### Searching crystals of space group P2 for a wanted formation energy

Here the search runs over crystals, not settings: 13 crystals of space group P2, each calculated in turn with PBEsol in VASP 6.6.1, until one has a formation energy of −0.5008 eV/atom within 0.1000 eV/atom.

The table below lists the mean nearest-neighbour distance of every candidate, taken from earlier calculations.

| candidate | mean nearest-neighbour distance (Å) |
|---|---|
| Mg3ZnBe2Cd2S8 | 2.29 |
| Na6BiSbO8 | 2.14 |
| Li6BiAsO8 | 1.96 |
| V2GaInO8 | 1.82 |
| ZnCdW2O8 | 1.90 |
| Li6BiSbO8 | 2.03 |
| HfTi2NbO8 | 1.96 |
| Hf2TiMoO8 | 1.99 |
| LuTa2AlO8 | 1.94 |
| Hf2TiNbO8 | 1.99 |
| TiTaNbSi6 | 2.56 |
| WMoSi4 | 2.55 |
| HfTiMo2Si8 | 2.53 |

In earlier results for crystals of space group P2, the formation energy mostly rises with the mean nearest-neighbour distance, so a larger mean nearest-neighbour distance points to a higher formation energy. This guides our choice.

The first candidate is Li6BiAsO8, with a formation energy of −1.7582 eV/atom.

Too low. We pick a crystal with a larger mean nearest-neighbour distance, Na6BiSbO8 (2.14 Å), and get −1.5885 eV/atom.

This lies below the target. A crystal with a larger mean nearest-neighbour distance comes next, namely HfTiMo2Si8 (2.53 Å), and the result is −0.5588 eV/atom.

This crystal meets the target within the tolerance, and the search ends after three runs.